We searched 10 crystals of 5 elements for a minimum direct gap of 1.82 eV within 0.10 eV, running AM05 in Quantum ESPRESSO on one candidate at a time. Before these calculations, the crystal structures were relaxed with r2SCAN. Below is the mean atomic mass of each candidate, which was known before the search.

```
candidate       structure  mean atomic mass (u)
CdAgAuSiS4            I-4                 71.70
NaLaHfTiO6          F-43m                 48.43
Mg3ZnSi2Sn2O12         P1                 31.19
NaCdAgSiS4            I-4                 49.95
TaAlSiGeO8          I-4m2                 36.39
NaHfTiBiO6          F-43m                 55.43
CdCuAgSiS4            I-4                 55.02
Mg3Ti2ZnSi2O12         P1                 24.11
HfIn4Si2GeO14          Cm                 45.03
HfGa4Si2GeO14          Cm                 36.83
```

Earlier results for crystals of 5 elements showed that those with a higher mean atomic mass mostly had a smaller minimum direct gap, and this guided the choice.

The minimum direct gap of TaAlSiGeO8, the first candidate, was 3.96 eV.

The result was above the target, so NaHfTiBiO6 came next, at a higher mean atomic mass of 55.43 u. It gave 1.30 eV.

From a straight line through the two latest results, the target lay near a mean atomic mass of 51.71 u. We took NaCdAgSiS4, at 49.95 u, and obtained 1.79 eV.

With this result the crystal was identified, and the search was complete.